# Target Fermi velocity for NbRu (P4/mmm): a search over strain along [110] under uniaxial stress

I search for the strain along [110] under uniaxial stress that brings the Fermi velocity of NbRu (P4/mmm) to 4.572 ×10⁵ m/s ± 0.010 ×10⁵ m/s, calculating with PBEsol in VASP 6.6.1. I can run calculations only at the following settings: -2.4, -1.2, 0, +1.2 and +2.4 %.

I start at −1.2 % and obtain 4.719 ×10⁵ m/s. Too high so far. I probe 0 % to see which way the value moves, and obtain 4.680 ×10⁵ m/s. Fitting a straight line to the last two runs, I expect the target near +3.3 %. The run at +2.4 %, the nearest option, gives 4.576 ×10⁵ m/s. This result lies within the tolerance of the target, and I stop after three runs.